A crystal with a set electron affinity, sought among films that contain zinc

Using PBE+D3(BJ) in Quantum ESPRESSO 7.5, we calculate the electron affinity of one candidate after another from 12 films that contain zinc until one comes within 0.1 eV of 4.4 eV. The geometries were not relaxed with the method used here but beforehand with PBE.

Each candidate's band gap, known from earlier work of this kind, is given in the table that follows.

```
candidate           crystal structure                     film  band gap (eV)
Zn3TeSe2(10-10)                     –  10 Å, Te at the surface          1.087
MgZn4S5(11-20)                      –    8 Å, S at the surface          2.650
ZnSnO3(100)                      C2/m                   19.0 Å          0.568
ZnCdHgTe3(010)                   Imm2                   11.4 Å          0.893
ZnCd2S3(100)                    I-4m2                    8.1 Å          1.775
Mg2Zn8Te5S5(11-20)                  –   8 Å, Te at the surface          2.273
ZnGeN2(100)                    Pna2_1                   13.8 Å          1.008
Zn3Se2O(10-10)                      –   10 Å, O at the surface          0.919
MgZnO2(11-20)                    P3m1                    6.6 Å          2.229
ZnSnN2(11-20)                     R3m                    6.8 Å          0.271
Zn2TeSe(11-20)                   P3m1                    6.3 Å          2.055
ZnSe(10-10)                         –  10 Å, Se at the surface          1.647
```

The choice is guided by earlier results for films that contain zinc, in which those with a larger band gap mostly have a smaller electron affinity.

1. The first candidate is ZnSe(10-10), whose electron affinity comes out as 4.1 eV.
2. The result is below the target. We therefore move to a smaller band gap and take Zn3TeSe2(10-10) (1.087 eV), which gives 3.8 eV.
3. Contrary to the rule of thumb, Zn3TeSe2(10-10) takes us further from the target. Clearly band gap is not the only factor, and we continue. As the result lies below the target, the next choice is ZnSnN2(11-20), with a smaller band gap of 0.271 eV. It gives 5.0 eV.
4. Assuming a straight line through the last two results gives an estimated band gap of 0.679 eV. Of the candidates still open, ZnSnO3(100), with 0.568 eV, is closest. It gives 5.5 eV.
5. Here the rule of thumb fails, as ZnSnO3(100) is further from the target. Since band gap is not all that counts, we proceed with the search. As the result lies above the target, the next choice is ZnGeN2(100), with a larger band gap of 1.008 eV. It gives 4.4 eV.

This is the crystal that was sought, so the search stops after five runs.